**Finding a crystal with a wanted substitution energy among point defects in crystals that contain indium**

Goal of this workflow: among 11 point defects in crystals that contain indium, find one whose substitution energy is within 0.20 eV of 4.23 eV. The candidates are calculated one at a time in MACE at the MACE-MPA-0+D3(BJ) level.

From earlier calculations, the change in volume per atom of every candidate is already known:

```json
[
  {"candidate": "GaIn5As2N4", "crystal structure": "P31m", "defect": "Se-doped, cell of 36 atoms", "change in volume (%)": 0.328},
  {"candidate": "InSb", "crystal structure": "zinc blende", "defect": "Sn-doped, cell of 32 atoms", "change in volume (%)": 0.364},
  {"candidate": "Y2ScInN4", "crystal structure": "I-4m2", "defect": "C-doped, cell of 32 atoms", "change in volume (%)": 0.443},
  {"candidate": "AlGaIn2O6", "crystal structure": "P-6m2", "defect": "Hg-doped, cell of 40 atoms", "change in volume (%)": 3.596},
  {"candidate": "Ga3In2As4P", "crystal structure": "R3m", "defect": "Sn-doped, cell of 30 atoms", "change in volume (%)": 1.581},
  {"candidate": "GaIn3O6", "crystal structure": "R3", "defect": "Ti-doped, cell of 40 atoms", "change in volume (%)": 0.418},
  {"candidate": "Al2GaIn2As5", "crystal structure": "R3m", "defect": "Se-doped, cell of 30 atoms", "change in volume (%)": -0.181},
  {"candidate": "Ga3InTeSe3", "crystal structure": "P3m1", "defect": "Sb-doped, cell of 32 atoms", "change in volume (%)": 0.967},
  {"candidate": "Al2GaInN4", "crystal structure": "I-4", "defect": "Sn-doped, cell of 32 atoms", "change in volume (%)": 2.820},
  {"candidate": "ScAl2InN4", "crystal structure": "I-4", "defect": "Sn-doped, −1% biaxial strain in the (001) plane, cell of 32 atoms", "change in volume (%)": 0.004},
  {"candidate": "ZnIn2SnAs4", "crystal structure": "I-42m", "defect": "Au-doped, cell of 32 atoms", "change in volume (%)": 0.405}
]
```

For point defects in crystals that contain indium, earlier calculations suggest that change in volume per atom and substitution energy tend to rise together. The choice of the next candidate follows this trend.

Our first calculation is for Se-doped Al2GaIn2As5, with a result of -0.37 eV.

Below target. Going to a larger change in volume per atom, we calculate Sn-doped Ga3In2As4P (1.581 %) and get 0.91 eV.

The result is below the target. Next is Sn-doped Al2GaInN4, whose change in volume per atom is larger at 2.820 %, and it comes out at 3.25 eV.

From the last two results, a linear estimate gives a change in volume per atom of about 3.339 %. Hg-doped AlGaIn2O6, at 3.596 %, is the closest remaining candidate, and the calculation gives 7.64 eV.

Summary of the search: the results so far, together with the rule that steered it, place the wanted change in volume per atom between 2.820 % and 3.596 %. None of the candidates left untried falls within those bounds, so the search ends with no match. The closest value came from Sn-doped Al2GaInN4, at 3.25 eV.